Calculations with PBE in Quantum ESPRESSO were used to locate the biaxial strain in the (10-10) plane at which the minimum direct gap of AlIn4P5 (R3m) came to 0.42 eV, within 0.02 eV. Only the settings -2.4, -1.2, 0, +1.2 and +2.4 % were available for the calculations.

At 0 %, the initial run resulted in 0.76 eV.

The value so far was too high, so a second calculation was performed at +2.4 % to determine the direction. This gave 0.42 eV. The target of 0.42 eV was thus met within the tolerance, and no further runs were made.